Here the question is which of 12 crystals of space group P-3m1 reaches a shear modulus of 125.9 GPa, within 4.0 GPa. The candidates are calculated with PBEsol in VASP, one at a time.

We begin with what is already known. Earlier calculations provide the mean nearest-neighbour distance for every candidate, and these values are collected here.

| candidate | mean nearest-neighbour distance (Å) |
|---|---|
| SrCa2As2 | 2.970 |
| SrCa2Se3 | 2.975 |
| Ni2RuSi6 | 2.346 |
| ZrNb2MoN4 | 2.198 |
| NiRh2 | 2.552 |
| MgZn2S3 | 2.525 |
| Li2HfN2 | 2.087 |
| Ba3ZrTi2O9 | 2.162 |
| Al3Fe2Ni | 2.448 |
| BaCd2As2 | 2.843 |
| Sr2CaSe3 | 3.031 |
| Bi2O3 | 2.372 |

Earlier results for crystals of space group P-3m1 show that those with a larger mean nearest-neighbour distance mostly have a lower shear modulus, and this guides the choice of candidates.

Our first choice is MgZn2S3, and its shear modulus turns out to be 51.5 GPa.

As the value falls short of the target, a crystal with a smaller mean nearest-neighbour distance is chosen next. This is Li2HfN2, at 2.087 Å, and the result is 126.5 GPa.

With this result the search ends: this crystal is the one that was looked for.